The question is which of 13 crystals of space group P1 has a shear modulus of 73.9 GPa, within 2.0 GPa. The shear modulus is calculated with PET-OMat-S in UPET 0.3.1, for one candidate at a time. Below, the mean nearest-neighbour distance of each candidate is given. All values stem from earlier calculations.

| candidate | mean nearest-neighbour distance (Å) |
|---|---|
| ZnCd6HgSe8 | 2.6263 |
| Li6Sb2Se5S | 2.5543 |
| La2AuPt3SiSn3 | 2.6948 |
| YGa9In2N12 | 1.9856 |
| MgZnGeSnN4 | 1.9769 |
| MgZnCd2TeS3 | 2.4763 |
| AlGa3In4As4P4 | 2.4762 |
| Zn4Hg5Te6S3 | 2.5921 |
| Ga6As3PN2 | 2.1502 |
| Fe4Sb3AsS4 | 2.3007 |
| Hf2Sn2TeSe4S3 | 2.4844 |
| AlGaIn2Sb2As2 | 2.6044 |
| GaIn5As2P4 | 2.5204 |

For crystals of space group P1, a larger mean nearest-neighbour distance mostly goes with a lower shear modulus. The search uses this as a guide.

The search starts with AlGaIn2Sb2As2. It gives 25.8 GPa.

The result is too low. The next candidate is Ga6As3PN2, with a smaller mean nearest-neighbour distance of 2.1502 Å. It gives 52.8 GPa.

The value is too low. So the search moves to a smaller mean nearest-neighbour distance. The next candidate is MgZnGeSnN4 (1.9769 Å), which gives 74.1 GPa.

This crystal fits. Three runs were made in all.